The question is which biaxial strain in the (0001) plane brings the mean nearest-neighbour distance of MgZnSe2 (P3m1) to 2.487 Å within 0.001 Å. I calculate this with PBEsol in VASP 6.6.1. My calculations cover -1.6, -0.8, 0, +0.8 and +1.6 % and nothing else.

The run at 0 % comes first and gives 2.475 Å. The last result was too low. Since stretching a crystal usually moves its atoms apart, the target lies toward +1.6 %, and that run gave 2.487 Å. This is within the tolerance, so I stopped after two runs.